## Finding the share of Mo replaced by W at which TaMo3CN3 (P3m1) reaches a target formation energy

The aim is to find the share of Mo replaced by W at which TaMo3CN3 (P3m1) has a formation energy of -0.5193 eV/atom, within 0.0040 eV/atom. Each run is an r2SCAN calculation in the unnamed code. Calculations are limited to 0, 33.3, 66.7 and 100 %.

At 66.7 %, the result is -0.5082 eV/atom.

This is above the target. One run does not show which way to go, so a second run is made at 33.3 %. It gives -0.5171 eV/atom. 33.3 % is the answer, with a result of -0.5171 eV/atom.